## Searching crystals that contain scandium for a given minimum direct gap

To find which of 10 crystals that contain scandium reaches a minimum direct gap of 4.029 eV (within 0.100 eV), I ran PW91 in SIESTA on one candidate after another. Before these calculations, the geometries had already been relaxed with PBE.

I started from the mean atomic mass, which is known for all candidates:

```json
[
  {"candidate": "YScO3", "structure": "R-3c", "mean atomic mass (u)": 36.37},
  {"candidate": "Sc2Ge2Te4S", "structure": "Cm", "mean atomic mass (u)": 86.40},
  {"candidate": "Sc5AlIn2N8", "structure": "P3m1", "mean atomic mass (u)": 37.09},
  {"candidate": "ScInN2", "structure": "Pmmn", "mean atomic mass (u)": 46.95},
  {"candidate": "Sc3AlN4", "structure": "R-3m", "mean atomic mass (u)": 27.23},
  {"candidate": "LaScAl2O6", "structure": "P-3m1", "mean atomic mass (u)": 33.38},
  {"candidate": "SrSc2SnO6", "structure": "R32", "mean atomic mass (u)": 39.22},
  {"candidate": "ScGaN2", "structure": "Pmmn", "mean atomic mass (u)": 35.67},
  {"candidate": "Sc2Se3", "structure": "Pnma", "mean atomic mass (u)": 65.37},
  {"candidate": "MgSc6HfO12", "structure": "C2", "mean atomic mass (u)": 33.23}
]
```

For crystals that contain scandium, earlier results show that those with a higher mean atomic mass mostly have a smaller minimum direct gap, so I used that to guide the choice.

I began with LaScAl2O6. Its minimum direct gap comes out at 3.854 eV.

The value is too low, so MgSc6HfO12 is tried next for its lower mean atomic mass of 33.23 u. It gives 4.029 eV.

This is the one, and the search ends here.